A target formation energy among crystals that contain indium

This exercise looks for a formation energy of −0.62 eV/atom, within 0.05 eV/atom, among 11 crystals that contain indium. Candidates are run one after the other with HSE06 in the unnamed plane-wave code.

The following table gives the known mean atomic mass for each candidate.

| candidate | structure | mean atomic mass (u) |
|---|---|---|
| ScInSe2 | R3m | 79.4 |
| In2AgAuS4 | I-4 | 82.8 |
| In3Ru2Pb | Fmmm | 125.6 |
| In2Ni2SnSb | P-4m2 | 97.9 |
| InCuSeS | Pm | 72.3 |
| In8CoCuPd2 | I4/mmm | 104.5 |
| NbIn | R-3m | 103.9 |
| KInSe2 | R-3m | 78.0 |
| InCoAgSe3 | Cm | 86.4 |
| NbInO4 | P2/c | 45.3 |
| ZnInAsTe | R3m | 95.7 |

The search is guided by earlier results for crystals that contain indium: where the mean atomic mass is higher, the formation energy is mostly higher too. First we calculate In2Ni2SnSb: the formation energy is −0.21 eV/atom. We need a lower value and therefore a lower mean atomic mass. The next candidate, In2AgAuS4 (82.8 u), yields −0.47 eV/atom. The last two results, joined by a straight line, point to a mean atomic mass near 74.1 u. Running InCuSeS, whose mean atomic mass of 72.3 u is the nearest among those left, gives −0.61 eV/atom. The result matches the target of −0.62 eV/atom, so this is the crystal sought. The search ends after three runs.